In this protocol the strain along [100] under uniaxial stress is varied until the mean nearest-neighbour distance of CoNiSi2 (P2_1), calculated with PBEsol in VASP, matches 2.307 Å within 0.001 Å. Runs are available at -3, -2, -1 and 0 % and at no other setting.

Starting at 0 %, we obtain 2.318 Å. As the current result is too high and stretching a crystal usually moves its atoms apart, the search continues on the side this indicates, with −2 %. That run gives 2.307 Å. Since this falls inside the tolerance, the search ends, after two runs in total.